The target was a band gap of 1.83 eV for KNaNbSbO6 (F-43m), with a tolerance of 0.03 eV, and the setting to find was the biaxial strain in the (110) plane. All runs used PBE in CP2K 2026.2. The calculations could only be run at -1.5, 0, +1.5 and +3 %.

The starting point was 0 %, and the run there gave 2.07 eV. Too high, and one point was not enough to know the direction. A second run at −1.5 % gave 2.26 eV. From a linear estimate based on the last two runs, the target lay at about +1.9 %. I used +1.5 %, the nearest setting available, and got 1.82 eV. The result was within the tolerance, which ended the search after three runs.